## Finding a crystal with a given density among crystals of space group I-42m that contain oxygen

I wanted to find which of 9 crystals of space group I-42m that contain oxygen has a density of 4.77 g/cm³, within 0.06 g/cm³, calculating the density for one candidate at a time with PBE in the unnamed code.

Below, each candidate is shown with its mean atomic mass, known in advance.

| candidate | mean atomic mass (u) |
|---|---|
| ZrHf2SnO8 | 57.9 |
| YScAl2O6 | 28.4 |
| YAl2BiO6 | 44.8 |
| SrTi2SnO6 | 39.8 |
| BaCaSn2O6 | 51.1 |
| Zr3HfO8 | 48.3 |
| BaSrRu2O6 | 52.3 |
| Zr2GeSnO8 | 41.8 |
| LuYAl2O6 | 41.4 |

For crystals of space group I-42m that contain oxygen, earlier results show that a higher mean atomic mass mostly goes with a higher density, and I choose the next candidate on that basis. Starting candidate: YAl2BiO6, result 6.97 g/cm³. The result is above the target. Next came YScAl2O6, with a lower mean atomic mass of 28.4 u, which gave 4.74 g/cm³. This is the crystal the search was meant to find, and no further candidates need checking.